The question is which of 13 films with (010) faces has an electron affinity of 1.316 eV, within 0.100 eV. It is answered by calculating the electron affinity of the candidates one by one, with PBE in VASP.

Before the search is started, the known values of band gap for the candidates are listed, taken from earlier calculations.

\begin{tabular}{lrrr}
\hline
candidate & crystal structure & film & band gap (eV) \\
\hline
Ba2PdO3(010) & Immm & 8.3 Å & 0.18 \\
ZrO2(010) & P2\_1/c & 7.9 Å & 2.04 \\
Al2AsP(010) & Cm & 17.9 Å & 1.07 \\
MgTiCu2O4(010) & C2/m & 6.1 Å & 1.56 \\
BaI2(010) & Pnma & 10.9 Å & 4.13 \\
ScGaN2(010) & Pmmn & 6.7 Å & 1.63 \\
Mg3SnPb2Se6(010) & C2/m & 12.4 Å & 0.86 \\
Si3Ge5C2(010) & Cm & 3.7 Å & 0.69 \\
AlB2N3(010) & Cm & 5.3 Å & 2.51 \\
BaF2(010) & Pnma & 4.1 Å & 6.17 \\
Ga2In3As5(010) & Cm & 6.4 Å & 0.49 \\
Si2GeSn3(010) & Imm2 & 4.3 Å, H-capped & 0.60 \\
Sr2ZnWO6(010) & P2\_1/c & 8.5 Å & 2.29 \\
\hline
\end{tabular}

For films with (010) faces, the band gap and the electron affinity have mostly moved in opposite directions in earlier results: a larger band gap went with a smaller electron affinity. The next candidate is chosen on this basis.

First, BaI2(010) is calculated, and a value of 2.539 eV is found.

This result is too high, so a crystal with a larger band gap is chosen next: BaF2(010), whose band gap is 6.17 eV. It gives 1.320 eV.

This crystal is therefore the one that was looked for, and the search is complete.